### Searching crystals that contain tin for a wanted minimum direct gap

Among 9 crystals that contain tin, which one has a minimum direct gap close to 0.8 eV? We accept anything within 0.1 eV. Each run is an r2SCAN0 calculation in the unnamed code.

From earlier calculations, we already know the volume per atom of each candidate. Here they are.

```json
[
  {"candidate": "ZnAu2SnSe3S (Cm)", "volume per atom (Å³)": 24.87},
  {"candidate": "ZnCuAgSnS4 (I-4)", "volume per atom (Å³)": 21.32},
  {"candidate": "HfSnO4 (I4_1md)", "volume per atom (Å³)": 12.14},
  {"candidate": "SnO2 (rutile)", "volume per atom (Å³)": 11.78},
  {"candidate": "Cs2Sn2O3 (R-3m)", "volume per atom (Å³)": 25.74},
  {"candidate": "ZnCu2SnSe3S (Cm)", "volume per atom (Å³)": 22.19},
  {"candidate": "TiSnO4 (I4_1md)", "volume per atom (Å³)": 10.99},
  {"candidate": "ZnAg2SnSe3S (Cm)", "volume per atom (Å³)": 25.29},
  {"candidate": "GeSn4Te5 (R-3m)", "volume per atom (Å³)": 30.84}
]
```

Earlier results give us a hint for crystals that contain tin. Those with a larger volume per atom mostly have a smaller minimum direct gap. We let this guide the choice.

The first candidate is ZnAu2SnSe3S. Its minimum direct gap comes out at 1.4 eV.

That is too high. So we want a crystal whose volume per atom is larger. We take Cs2Sn2O3, with a volume per atom of 25.74 Å³. It gives 2.5 eV.

That is a step back. Cs2Sn2O3 moved away from the target, against the trend. So the volume per atom alone does not decide it. Since the value is too high, the next candidate should have a larger volume per atom. We take GeSn4Te5 (30.84 Å³) and find 0.8 eV.

That is close enough to the target. This crystal is the one, and it took three runs to find.